Out of 14 crystals of two elements, the aim was to find one with a Young's modulus of 341.6 GPa, allowing 10.0 GPa. Candidates were calculated one after another with PBEsol in the unnamed plane-wave code. The mean nearest-neighbour distance of each candidate was already known from earlier calculations and is listed below.

| candidate | mean nearest-neighbour distance (Å) |
|---|---|
| GeO2 (Pbcn) | 1.8759 |
| Cu3Ru (Cu3Au type) | 2.5690 |
| GeSe (R3m) | 2.6620 |
| CoRu (P4/mmm) | 2.5471 |
| ScN (P6_3/mmc) | 2.1313 |
| LiNi8 (I4/mmm) | 2.4296 |
| Cd3Pd (Cu3Au type) | 2.9426 |
| SiC (P2_1) | 1.7219 |
| TiNb (Cmmm) | 2.8007 |
| ZnPd (P4/mmm) | 2.6251 |
| In3Sn (Cm) | 2.8567 |
| Zr3O2 (R-3c) | 2.2388 |
| PdPt3 (Cu3Au type) | 2.7605 |
| AlI (NiAs type) | 3.2120 |

For crystals of two elements, earlier results indicated that a larger mean nearest-neighbour distance mostly went with a lower Young's modulus. We used this to choose among the candidates.

The search started with Zr3O2. Its Young's modulus was 277.0 GPa.

The value lay below the target, so the search moved to a smaller mean nearest-neighbour distance. For GeO2, with 1.8759 Å, the calculation gave 337.6 GPa.

This crystal met the target within the tolerance, and the search ended after two runs.